Using MACE-MPA-0 in MACE 0.3.16, I calculate the maximum zone-centre phonon frequency without LO shift of 9 crystals of space group P-4m2 one by one until one comes to 625 cm⁻¹, within 20 cm⁻¹.

From earlier calculations I already know the volume per atom of every candidate:

```json
[
  {"candidate": "HfVO4", "volume per atom (Å³)": 10.499},
  {"candidate": "La4MnFe3Si4", "volume per atom (Å³)": 19.812},
  {"candidate": "Co3Pd3PtW", "volume per atom (Å³)": 13.739},
  {"candidate": "B2AsP", "volume per atom (Å³)": 12.716},
  {"candidate": "Pt2IN", "volume per atom (Å³)": 19.288},
  {"candidate": "TiCo3Ru3Mo", "volume per atom (Å³)": 13.147},
  {"candidate": "Mg3CdO4", "volume per atom (Å³)": 13.260},
  {"candidate": "HfTaO4", "volume per atom (Å³)": 10.944},
  {"candidate": "HfNbO4", "volume per atom (Å³)": 11.057}
]
```

Among crystals of space group P-4m2, earlier results show that a larger volume per atom mostly comes with a lower maximum zone-centre phonon frequency without LO shift. So I use the volume per atom to decide which candidate to try. I begin the search with Pt2IN and obtain 367 cm⁻¹. I need a higher value, so I go to a crystal with a smaller volume per atom. For Co3Pd3PtW, with 13.739 Å³, I get 211 cm⁻¹. With Co3Pd3PtW I am further from the target than before, against the rule of thumb. Volume per atom is not all that matters here, and I keep searching. Since the value is too low, I move to HfVO4, whose volume per atom is smaller at 10.499 Å³. The result is 638 cm⁻¹. It matches the target of 625 cm⁻¹ within the tolerance, so this is the crystal I was looking for.